We want the mean nearest-neighbour distance of In4Sb2AsP (P3m1) at 2.670 Å, within 0.001 Å. Calculations with r2SCAN in GPAW 26.7.0 tell us which biaxial strain in the (0001) plane achieves this. Here the calculation accepts only a few settings, namely -2.25, -1.5, -0.75 and 0 %.

We start with 0 % and obtain 2.679 Å.
The value so far is too high. Since stretching a crystal usually moves its atoms apart, we move to −0.75 %, which gives 2.671 Å.
This is within the tolerance, so the search stops here.